The pressure at which ZnSe (zinc blende) reaches a given volume per atom

The runs below search for the pressure that gives ZnSe (zinc blende) a volume per atom of 21.5 Å³, allowing 0.1 Å³ either way. They were done with PBEsol in Quantum ESPRESSO. Within this data set, results can only be looked up at 0, 1, 2 and 3 GPa.

At 2 GPa, the first calculation gives 21.7 Å³. At this point the value is too high. The search continues on the side given by the fact that pressure lowers the volume per atom, which leads to 3 GPa and a result of 21.4 Å³. This meets the target of 21.5 Å³ within the tolerance. The search took two runs in total.